# Target maximum zone-centre phonon frequency without LO shift for Cd2SeS (P-4m2): a search over biaxial strain in the (001) plane

Question: what biaxial strain in the (001) plane gives Cd2SeS (P-4m2) a maximum zone-centre phonon frequency without LO shift of 231.86 cm⁻¹, within 0.30 cm⁻¹? The runs below use PBE as implemented in VASP 6.6.1. The settings I can compute are limited to -0.75, 0, +0.75 and +1.5 %.

My first run is at -0.75 %. It gives 239.11 cm⁻¹. My first run used the setting at one end of the range, and its result came out too high. That leaves only settings on one side, so I ran +0.75 % next, which gives 232.47 cm⁻¹. The last step went the right way but not far enough, so I go on to +1.5 %. It gives 231.10 cm⁻¹. The search ends without a match. Results for +0.75 % and +1.5 %, adjacent settings, fall on either side of 231.86 cm⁻¹, and both are outside the tolerance. +0.75 % comes closest at 232.47 cm⁻¹. Interpolating linearly between them, I estimate the target setting at about +1.08 %.